## Selecting one of the crystals of space group Cc by its density

This experiment searches 13 crystals of space group Cc for a density of 4.37 g/cm³, with a tolerance of 0.20 g/cm³. The density of each candidate is obtained separately with r2SCAN in VASP 6.6.1.

The mean atomic mass of each candidate is already known and is listed below.

| candidate | mean atomic mass (u) |
|---|---|
| BaHfGe2Cl | 99 |
| Ga2InAsP2 | 65 |
| AgHgPS3 | 73 |
| SiC3 | 16 |
| Si3Ge4Sn | 62 |
| Ni3IrSi4 | 60 |
| MgZn3O4 | 36 |
| MgZnSiGeO6 | 29 |
| Al2Se3 | 58 |
| ZnSiAsP | 50 |
| TiSiO4 | 23 |
| Na4SnO3 | 32 |
| WMoN2 | 77 |

The choice is guided by earlier results for crystals of space group Cc: in most of them, a higher mean atomic mass is accompanied by a higher density. The calculation of Al2Se3, as first candidate, yields 3.82 g/cm³. This is too low, so a crystal with a higher mean atomic mass is taken next: Si3Ge4Sn, with 62 u. It gives 4.47 g/cm³. The crystal sought has thus been found, and the search is complete.